We looked among 10 crystals of space group P4/mmm for one whose volume per atom came to 18.4 Å³, within 0.3 Å³, calculating one candidate after another with PBEsol in the unnamed code.

For each candidate, the mean atomic mass was known beforehand:

```
candidate  mean atomic mass (u)
SrCa2La                   76.67
NaLiH2                     7.99
Mg2ScTaO6                 37.05
MnFe3                     55.62
PrBi2ClO4                 82.29
Ba2TiNbO6                 51.14
Al2PtIr                  110.32
Sc3GaN4                   32.58
Al2CuPt                   78.15
Nb3In                     98.38
```

Earlier results for crystals of space group P4/mmm showed that those with a higher mean atomic mass mostly had a larger volume per atom, and this guided the choice.

The search began with Mg2ScTaO6, which gave 12.4 Å³. Since the value was below the target, MnFe3 was tried next, with a higher mean atomic mass of 55.62 u. The result was 10.8 Å³. MnFe3 went against the rule of thumb and moved the result away from the target. Other factors besides the mean atomic mass were at work, and the search continued. With the result too low, the next pick was PrBi2ClO4, whose mean atomic mass was higher at 82.29 u. It gave 16.8 Å³. Joining the last two results with a straight line suggested a mean atomic mass near 89.40 u. Nb3In, at 98.38 u, was the nearest remaining choice and gave 18.3 Å³. This was the crystal in question, since its value lay within the tolerance of the target.